# Search over biaxial strain in the (11-20) plane for the target volume per atom of AlGa4Sb5 (R3m)

The aim here is to find the biaxial strain in the (11-20) plane at which AlGa4Sb5 (R3m) has a volume per atom of 28.982 Å³, to within 0.070 Å³. The runs were done with PET-MAD-S 1.6 in UPET 0.3.1. Calculations are available only at the following settings: -1.6, -0.8, 0, +0.8 and +1.6 %.

A first calculation at +0.8 % yields 29.349 Å³. The value so far is too high. Since stretching a crystal usually gives it more volume, the next setting to try is 0 %, which gives 29.029 Å³. The search is finished: the result lies within the tolerance, reached in two runs.